The question is at which thickness of a film with (100) faces the surface energy of VWN2 (Imm2) reaches 2.737 J/m², within 0.002 J/m². I answer it with PBE calculations in SIESTA 5.4.2. Keep in mind that the setup allows 4.2, 5.7, 7.1 and 8.5 Å and nothing else.

The first result, at 7.1 Å, is 2.732 J/m². That falls short of the target, but one run alone does not show which way to go. At 8.5 Å I get 2.684 J/m². That moves away from the target, so I turn around and run 5.7 Å. It gives 2.738 J/m². It falls within the tolerance, which ends the search after three runs.

I put all the runs described so far into the following table, in the order I made them.

| thickness (Å) | surface energy (J/m²) |
|---|---|
| 7.1 | 2.732 |
| 8.5 | 2.684 |
| 5.7 | 2.738 |